To find the thickness of a film with (10-10) faces that gives W2Mo (CdI2 type) a density of states near the Fermi level of 1.018 states/eV per atom (within 0.020 states/eV per atom), I ran SIESTA with PBE at several settings. I didn't relax the structures with the method used here. They had been relaxed with PBEsol beforehand. Keep in mind that the settings are limited to 3.9, 7.7, 11.6 and 15.4 Å.

The first run, at 15.4 Å, gave 0.586 states/eV per atom. The value from the first run was too low, and that run already used an extreme setting. So the search can only go one way. 11.6 Å comes next and gives 0.663 states/eV per atom.

The step helped but fell short. So I went further, to 7.7 Å. That gave 0.887 states/eV per atom. The value moved the right way but didn't get there. So I pushed on to 3.9 Å, which gave 1.017 states/eV per atom. This lies within the tolerance of the target. The search took four runs.